## Screening crystals that contain lithium by their effective electron mass

Which of these 11 crystals that contain lithium has an effective electron mass of 0.469 mₑ, within 0.020 mₑ? The effective electron mass is calculated for one candidate at a time with PBEsol in VASP 6.6.1. Here is the minimum direct gap of each candidate, from earlier calculations.

```
candidate	structure	minimum direct gap (eV)
SrLi4Se2Cl2	P4/mmm	2.9
Li2ZrN2	P-3m1	2.4
RbLiMgF4	P4/mmm	5.6
SrLi3GaTe4	P-43m	0.8
Li7BiO6	R3	2.3
KLiTa2O6	Pmm2	2.2
LiSbF6	R-3	5.0
LiSi2N3	Cmc2_1	5.5
Rb2LiSbI6	Fm-3m	2.1
Na7LiO4	C2/m	1.3
Li2CuI3	P-3m1	1.8
```

In earlier results for crystals that contain lithium, the effective electron mass was mostly larger where the minimum direct gap was larger. This helps decide which candidate to try. The first candidate is Li2ZrN2. Its effective electron mass comes out at 0.710 mₑ. Since the result is too high, we turn to SrLi3GaTe4, which has a smaller minimum direct gap (0.8 eV). It gives 0.268 mₑ. The linear estimate is a minimum direct gap of about 1.5 eV. Na7LiO4, whose minimum direct gap is 1.3 eV, comes nearest and gives 0.317 mₑ. That is too low, so next is a crystal with a larger minimum direct gap. This is Li7BiO6, at 2.3 eV, and it gives 0.724 mₑ. By a linear estimate, the target needs a minimum direct gap of about 1.7 eV. Among the remaining crystals, Li2CuI3 is closest at 1.8 eV. Its result is 0.472 mₑ. This crystal meets the target, and we stop.